The aim is to find the biaxial strain in the (001) plane at which Zn3SiO5 (P4/nmm) has a band gap of 1.79 eV, within 0.01 eV. Method: PBE in VASP. The available settings are -1, -0.5, 0, +0.5 and +1 %, and no others can be run.

A run at 0 % yields 1.74 eV. The result is too low, and a single run cannot tell which way to move. At +1 % it is 1.69 eV. By a straight line through the last two points, the target lies at about −1.00 %. −1 % is the nearest setting and gives 1.79 eV. This meets the target of 1.79 eV within the tolerance, and the search ends after three runs.